## Finding the biaxial strain in the (110) plane that gives AgGaS2 (I-42d) a chosen in-plane stress

Using r2SCAN in VASP, we vary the biaxial strain in the (110) plane for AgGaS2 (I-42d) until its in-plane stress comes to 1.829 GPa, within 0.200 GPa. Runs are possible only at the following settings: -1.6, -0.8, +0.8 and +1.6 %.

The search begins with a run at −1.6 %, which gives −1.702 GPa. The value so far is too low. Since more stretching needs more tensile stress, the next run uses +0.8 %, which gives 0.854 GPa.

A straight line through the last two runs reaches the target at about +1.72 %. The nearest available setting is +1.6 %, which gives 1.698 GPa. This is within the tolerance, so the search ends here.